Target: an electron affinity of 1.8 eV, within 0.1 eV. The candidates are 13 films with (11-20) faces. Their electron affinity is calculated one by one with BLYP in SIESTA 5.4.2. Before these calculations, the structures had been relaxed with PBE.

Each candidate already has a calculated band gap. The values are as follows.

```
candidate,crystal structure,film,band gap (eV)
Li2NbBiO6(11-20),R-3,5.3 Å,1.029
MgAlGaO4(11-20),R3m,4.8 Å,2.720
Al2Ga3AsP4(11-20),R3m,7.9 Å,1.411
CaZrPN(11-20),R3m,3.5 Å,1.712
ZnGeN2(11-20),R3m,8.1 Å,0.432
Y2Ni2BiSb(11-20),R3m,4.5 Å,0.487
Ga2InSb2As(11-20),P3m1,6.6 Å,0.459
MgZn4Se4S(11-20),R3m,4.0 Å,2.752
Pb4TeSeS2(11-20),R3m,6.6 Å,0.752
Na3I2Cl(11-20),P-3m1,8.8 Å,3.550
Si3Ge(11-20),R3m,"5.9 Å, H-capped",1.676
YScInN3(11-20),P3m1,10.1 Å,1.003
Cd2HgSeS2(11-20),P3m1,4.3 Å,1.923
```

Among films with (11-20) faces, a larger band gap mostly goes with a smaller electron affinity. Earlier results show this. The choice of candidate follows from it.

The opening candidate is MgZn4Se4S(11-20), with a result of 2.8 eV. The result is above the target. So a crystal with a larger band gap comes next: Na3I2Cl(11-20), at 3.550 eV. It yields 1.8 eV. That is the crystal looked for. No further candidates are needed.